We want to know the pressure for which the lattice parameter a of LiF (rock salt) comes to 3.840 Å within 0.008 Å. Calculations with PBEsol, carried out in Quantum ESPRESSO 7.5, will tell us. Keep in mind that runs are available only at 0, 3, 6 and 12 GPa, so the answer has to be one of these values.

A first run at 6 GPa gives a value of 3.906 Å.

Since the value is too high and pressure usually shortens the lattice parameters, there is no need to test settings on the other side. The next run, at 12 GPa, produces 3.835 Å. The result is within the accepted tolerance, so we can stop.